The task is to find the biaxial strain in the (100) plane at which SrRuO3 (Pnma) has a volume per atom of 12.73 Å³, to within 0.03 Å³. The calculations use PET-OMat-S in UPET 0.3.1. Our choice is restricted to -2.4, -1.2, 0, +1.2 and +2.4 %, because these are the only settings at which a run can be done.

At 0 %, the starting point, the result is 12.44 Å³. So far the result is too low. We know that stretching a crystal usually gives it more volume, and this tells us which side to move to. The next setting is +1.2 %, and it gives 12.59 Å³. The linear estimate from the two latest results is about +2.3 %. The closest setting to that is +2.4 %, which gives 12.74 Å³. This matches the target of 12.73 Å³ within the tolerance, so the search stops after three runs.

The following table summarises the runs discussed so far, from first to last.

| strain (%) | volume per atom (Å³) |
|---|---|
| 0 | 12.44 |
| 1.2 | 12.59 |
| 2.4 | 12.74 |